# Value of share of Hf replaced by Zr giving a required lattice parameter a for HfWN2 (P-6)

Which share of Hf replaced by Zr gives HfWN2 (P-6) a lattice parameter a of 5.2756 Å, within 0.0020 Å? This is determined with PET-OMat-S in UPET. Runs are possible only at the following settings: 0, 33.3, 66.7 and 100 %.

At 66.7 % the result is 5.2838 Å. Too high. With one run the direction is unknown, so a second run is made at 100 %: 5.2950 Å. By a straight line through the last two runs, the target lies near 42 %. At 33.3 %, the nearest available setting, the result is 5.2748 Å. That is close enough to the target, so the search stops here.